Which of these 13 films with (110) faces has an ionisation energy of 3.994 eV, within 0.200 eV? I calculated the ionisation energy one candidate at a time with PBEsol in VASP.

For each candidate, the band gap from earlier calculations is as follows.

| candidate | crystal structure | film | band gap (eV) |
|---|---|---|---|
| ZnTe(110) | zinc blende | 19.3 Å | 1.52 |
| Rb2Se3(110) | Cmc2_1 | 18.7 Å | 0.80 |
| AlGaO3(110) | C2/m | 8.7 Å | 2.63 |
| BaO2(110) | I4/mmm | 10.7 Å | 2.30 |
| HfTiO4(110) | I4_1/amd | 4.8 Å | 3.16 |
| K2PtCl6(110) | Fm-3m | 6.9 Å | 2.07 |
| Sc4GaN5(110) | C2/m | 5.9 Å | 1.09 |
| GaAs(110) | zinc blende | 8.0 Å | 0.91 |
| V2Cd2O7(110) | C2/m | 10.9 Å | 2.60 |
| Rb4HCl3(110) | P4/mmm | 9.7 Å | 2.93 |
| SiCO4(110) | C222_1 | 4.4 Å | 6.29 |
| MgO(110) | rock salt | 6.0 Å | 1.98 |
| AlP(110) | zinc blende | 11.6 Å | 1.13 |

Guide for the choice: in earlier results for films with (110) faces, those with a larger band gap mostly also have a higher ionisation energy.

Starting with SiCO4(110), the calculated ionisation energy is 8.576 eV. The result is above the target, so the next candidate should have a smaller band gap. V2Cd2O7(110) has 2.60 eV and comes out at 7.245 eV. That's too high, so next is a crystal with a smaller band gap: Rb2Se3(110), at 0.80 eV. It gives 3.947 eV. So this crystal is the one, and no further candidates need checking.